The question considered here is which of 13 crystals that contain iodine reaches a density of 5.0 g/cm³ to within 0.1 g/cm³. Calculations in Quantum ESPRESSO with PBE+D3(BJ) address it, candidate by candidate.

The mean atomic mass of each candidate is already known and is listed in the following table.

| candidate | structure | mean atomic mass (u) |
|---|---|---|
| ZnPb2I6 | P3m1 | 138 |
| HgPb2I6 | P3m1 | 153 |
| RbI | rock salt | 106 |
| Sn2I3Br | P3m1 | 116 |
| Hg2IO | C2/c | 136 |
| CdPb2I6 | P3m1 | 143 |
| BeIBr | Ima2 | 72 |
| MgCdI2Br2 | Pmm2 | 92 |
| LaAsI6 | R3 | 122 |
| HgIBr | P-4m2 | 136 |
| Sb2Te2ICl | P3m1 | 110 |
| ZnCdI2Br2 | Pmm2 | 99 |
| InAuAsI | P3m1 | 128 |

Among crystals that contain iodine, a higher mean atomic mass has generally been found to accompany a higher density in earlier results. The selection of candidates is guided accordingly. As the first candidate, HgIBr is calculated, yielding a density of 6.2 g/cm³. To lower the result, a candidate with a lower mean atomic mass is selected, namely Sn2I3Br (116 u). It yields 5.0 g/cm³. Sn2I3Br meets the target with 5.0 g/cm³, after two runs.